For WMoSe2S2 (P3m1) we search for the biaxial strain in the (0001) plane that gives a volume per atom of 18.5 Å³ within 0.1 Å³. Each run is a PBE+D3(BJ) calculation in GPAW 26.7.0. Only 0, +1, +2 and +3 % are available as settings for a run.

We start at +3 % and get 19.4 Å³. Our last value was too high, and since stretching a crystal usually gives it more volume, we know where to look next. The run at +2 % gives 19.1 Å³. Drawing a straight line through the last two points puts the target near 0.0 %. So we go to 0 %, which gives 18.5 Å³. That meets the target of 18.5 Å³ within the tolerance, so no further runs are needed.